We want to find the pressure at which the Fermi velocity of Ta (bcc) reaches 6.26 ×10⁵ m/s, within 0.01 ×10⁵ m/s. To answer this, we run calculations with PBEsol in VASP. We can only run the calculations at 0, 2, 4, 6 and 8 GPa.

We start at 8 GPa and obtain 6.40 ×10⁵ m/s. I start at one end of the range, and the result is too high. This leaves settings on one side only. With 4 GPa, the value becomes 6.26 ×10⁵ m/s. This meets the target of 6.26 ×10⁵ m/s within the tolerance, and the search finishes after two runs.